# Finding the biaxial strain in its plane at which GeTeSe (single layer) reaches a target density of states near the Fermi level

Using SOGGA in VASP, we look for the biaxial strain in its plane that brings the density of states near the Fermi level of GeTeSe (single layer) to 0.622 states/eV per atom, within 0.008 states/eV per atom. Keep in mind, though, that runs are possible at -1, -0.5, 0, +0.5 and +1 % and nowhere in between.

The first run is at 0 %, and it comes out at 0.581 states/eV per atom. That is too low, and from a single run we can't tell which way to move, so the second run goes at +1 %. It gives 0.522 states/eV per atom. The linear estimate from the last two runs is about −0.69 %. We take −0.5 %, as close as we can get, which gives 0.621 states/eV per atom. That is within the tolerance of the target, so the search stops here.